The question is which of 8 sheets that contain gallium has an ionisation energy within 0.070 eV of 7.752 eV. Calculations with PBE+D3(BJ) in Quantum ESPRESSO are made for one candidate after another.

The candidates are listed below together with their band gap. Each value is taken from earlier calculations.

\begin{tabular}{lrr}
\hline
candidate & form & band gap (eV) \\
\hline
GaInSe2 & 4 layers & 0.7 \\
GaInSeS & parallel, Se over S & 1.2 \\
GaTeCl & 3 layers & 2.2 \\
GaSe & single layer & 2.0 \\
GaTe & turned 180°, Te over a hollow & 0.8 \\
GaCuBr4 & 2 layers & 0.4 \\
GaGeTe & 2 layers & 0.5 \\
LiGaCl4 & 2 layers & 3.3 \\
\hline
\end{tabular}

Earlier results for sheets that contain gallium point to a relation between band gap and ionisation energy. A larger band gap mostly comes with a higher ionisation energy. The search is guided by this relation.

GaInSe2 is calculated first. The result is 5.467 eV. A result that is too low calls for a larger band gap. The candidate LiGaCl4 has 3.3 eV. It yields 7.780 eV. With this result, the target of 7.752 eV is met within the tolerance. The crystal sought has thus been found.